## Strain along [0001] under uniaxial stress as a means to set the minimum direct gap of SiSnC2 (P3m1)

For SiSnC2 (P3m1), the minimum direct gap is to reach 2.13 eV, within 0.02 eV. The strain along [0001] under uniaxial stress needed for this is found with RPBE calculations in ABINIT 10.8.3. All structures had first been relaxed with PBEsol. The calculations cover only the settings -3, -2, -1 and 0 %.

The first setting is 0 %. It gives 1.83 eV. Too low a result at the end of the range leaves only one direction open. The first run gave such a result. The next run therefore uses -2 %. It yields 2.09 eV.

The direction was right, but the step was too small. A run further on, at -3 %, gives 2.14 eV. That is within the tolerance, so no further run is needed. Interpolating between the runs gives about -2.80 % for exactly 2.13 eV.